We now ask at which share of N replaced by C the lattice parameter a of Zr2HfTiN4 (Cmmm) reaches 6.3870 Å, to within 0.0020 Å, and we answer this with calculations using PET-MAD-S 1.6 in UPET 0.3.1. In answering this, we are restricted to the settings at which a run can be made, namely 0, 6.25, 12.5 and 25 %.

We begin at 6.25 %, where the calculation yields 6.3790 Å. We are below the target and need a second point to see which way to go. At 25 % the calculation gives 6.4114 Å. Fitting a straight line to the last two points, we expect the target at about 10.9 %, so the next run is at 12.5 %, the nearest available setting. It yields 6.3857 Å. The result therefore lies close enough to the target of 6.3870 Å, and we stop after three runs.